This section describes a search for the pressure that brings the minimum optical phonon frequency of SrCaO2 (R-3m) to 169.22 cm⁻¹, with a tolerance of 1.00 cm⁻¹. All runs use rigid-ion Morse in LAMMPS. Only the settings 0, 2, 4 and 6 GPa are available for runs.

Starting at 0 GPa, the first result is 162.30 cm⁻¹.

With the first run made at a limit of the range and its value too low, settings on only one side are left for consideration. 2 GPa is selected next. The result is 169.67 cm⁻¹. This result is accepted as within the tolerance, and the search is concluded.